### Pressure as a control on the volume per atom of AsCl3 (R-3)

We sought the pressure at which the volume per atom of AsCl3 (R-3) reached 23.2 Å³ to within 0.5 Å³, using vdW-DF calculations in SIESTA. Only the settings 0, 1.5, 3 and 6 GPa were accessible to the calculations.

We started at 1.5 GPa, which gave 28.6 Å³. 6 GPa came next and gave 23.5 Å³. It was chosen because the value had been too high and pressure lowers the volume per atom. This met the target of 23.2 Å³ within the tolerance after two runs in total.